The aim is to find, among 8 crystals that contain iron, one with a mean nearest-neighbour distance of 2.56 Å, within 0.01 Å. Candidates are calculated one by one with EAM in LAMMPS.

The table below lists the mean atomic mass already known for each candidate.

```
candidate           mean atomic mass (u)
Fe2Ni3 (Immm)                         58
FeAuPt2 (P4/mmm)                     161
Fe2CoNi2Pt3 (Fmm2)                   109
Fe5Co4Pd (P4/m)                       62
FeCo2NiPd4 (Pm)                       82
FeCo2Pd2 (R3m)                        77
Fe3Co4Ni (Amm2)                       58
Fe2Ni3Pd3 (Pm)                        76
```

Among crystals that contain iron, a higher mean atomic mass mostly goes with a larger mean nearest-neighbour distance, according to earlier results. The search uses this.

1. The first candidate is FeAuPt2, with a calculated mean nearest-neighbour distance of 2.72 Å.
2. Too high. The next choice is FeCo2NiPd4, whose mean atomic mass is lower at 82 u. It yields 2.59 Å.
3. A straight line through the last two results puts the target at a mean atomic mass of about 64 u. Of the remaining candidates, Fe5Co4Pd comes nearest, with 62 u. It gives 2.46 Å.
4. A linear estimate from the last two results gives a mean atomic mass of about 77 u. The closest remaining candidate is FeCo2Pd2 (77 u), which yields 2.56 Å.

This crystal meets the criterion, so no further candidates are checked.